I looked for the biaxial strain in the (100) plane at which the minimum direct gap of SnO2 (I4_1/amd) hits 2.8 eV (tolerance 0.1 eV), using r2SCAN in GPAW 26.7.0. The structures were relaxed with PBEsol beforehand. Runs are only available at -4.5, -3, -1.5 and 0 %.

First run at 0 %, result 2.6 eV. Since the starting run used an extreme setting and fell short, everything left lies on one side of it. -3 % is next and gives 3.1 eV. A straight line through the last two runs reaches the target at about -1.2 %. The nearest available setting is -1.5 %, which gives 2.9 eV. That is close enough, so the search stops after three runs.